The question: at which strain along [001] under uniaxial stress does the mean nearest-neighbour distance of Pb3Te2S (I4/mmm) reach 3.092 Å, within 0.003 Å? We answer it with PET-MAD-S 1.6 calculations in UPET. The available settings are -2.4, -1.2, 0, +1.2 and +2.4 %. No other values can be run.

First run: 0 %. Result: 3.076 Å. So far the value is too low. Physics helps here: stretching a crystal usually moves its atoms apart. The next run therefore uses +2.4 % and gives 3.094 Å. The target of 3.092 Å is met at +2.4 %, with 3.094 Å.